Searching crystals of space group R-3c for a wanted mean nearest-neighbour distance

Among 11 crystals of space group R-3c, which one has a mean nearest-neighbour distance close to 2.71 Å? We accept anything within 0.03 Å. Each run is a PBEsol calculation in the unnamed plane-wave code.

The mean atomic mass is available for all candidates. Here are the values:

```json
[
  {"candidate": "Cs6Cl4O", "mean atomic mass (u)": 87},
  {"candidate": "Na2F3", "mean atomic mass (u)": 21},
  {"candidate": "LuAlO3", "mean atomic mass (u)": 50},
  {"candidate": "Gd2O3", "mean atomic mass (u)": 72},
  {"candidate": "Ni2O3", "mean atomic mass (u)": 33},
  {"candidate": "FeBO3", "mean atomic mass (u)": 23},
  {"candidate": "LiWO3", "mean atomic mass (u)": 48},
  {"candidate": "NiAu2Sn3", "mean atomic mass (u)": 135},
  {"candidate": "LiTaO3", "mean atomic mass (u)": 47},
  {"candidate": "V2O3", "mean atomic mass (u)": 30},
  {"candidate": "CuPd2Sn3", "mean atomic mass (u)": 105}
]
```

Here is a rule of thumb for crystals of space group R-3c. When the mean atomic mass is higher, the mean nearest-neighbour distance is mostly larger, too. Earlier results support this, and we use it to choose.

Take LiWO3 first. It gives 1.96 Å.

Too low. We move to CuPd2Sn3, whose mean atomic mass is higher at 105 u. That gives 2.65 Å.

The result is too low, so the next mean atomic mass should be higher. NiAu2Sn3 has 135 u. It gives 2.70 Å.

This is close enough to 2.71 Å. So this crystal is the one we wanted.